Task: find which of 10 crystals of space group I4/mmm has a density of 4.13 g/cm³, within 0.40 g/cm³. The density is calculated for one candidate at a time, with r2SCAN in the unnamed code.

The search starts from the known mean atomic mass of each crystal, listed here.

\begin{tabular}{lr}
\hline
candidate & mean atomic mass (u) \\
\hline
Cd3Br4F2 & 77.2 \\
CrRe2MoO12 & 44.5 \\
ZrAu2 & 161.7 \\
AlCd2Cu5 & 71.2 \\
TlNi2S2 & 77.2 \\
Li2Nb2PbO7 & 43.2 \\
Cu2PtRh & 106.3 \\
Nb2Au3 & 155.3 \\
TiH2 & 16.6 \\
HfTa3C4 & 96.2 \\
\hline
\end{tabular}

Earlier results on crystals of space group I4/mmm are used here. In that group, the density is mostly higher where the mean atomic mass is higher.

Run 1 is AlCd2Cu5. The density comes out at 8.51 g/cm³.

Above target. Next candidate: TiH2, whose mean atomic mass is lower at 16.6 u. Result: 3.89 g/cm³.

This is the crystal that was looked for. The search ends after two runs.